Let us find the biaxial strain in the (0001) plane at which Zn4SeS3 (P3m1) reaches a volume per atom of 20.7 Å³, to within 0.1 Å³. We try settings one at a time, calculating each with UPET at the PET-OMat-S level. The available settings are limited to -2, -1, 0, +1 and +2 %.

The first run, at +1 %, gives 21.3 Å³. The value so far is too high. Since stretching a crystal usually gives it more volume, the next setting should be 0 %. It gives 21.0 Å³.

From the last two results, a straight line suggests about -1.0 %. So we try -1 %, the nearest available setting. The result is 20.7 Å³. That is close enough to the target of 20.7 Å³, and we can stop.